Goal: a minimum direct gap of 2.15 eV for Si3GeSn2N8 (Pm), within 0.02 eV, by varying the biaxial strain in the (010) plane. All runs use PBE in VASP 6.6.1. Only the settings -3, -2, -1 and 0 % are available for runs.

At 0 %, the first calculation gives 1.80 eV. The value from the first run, made at an end of the range, is too low. The settings left all lie on one side. The next run uses -1 % and yields 1.95 eV. The last two runs give a linear estimate of about -2.3 %, so the next run is at -2 %, the nearest available setting. It gives 2.06 eV. A straight line through the last two runs reaches the target at about -2.8 %. The nearest available setting, -3 %, gives 2.14 eV. With this result inside the tolerance, the search for 2.15 eV is complete.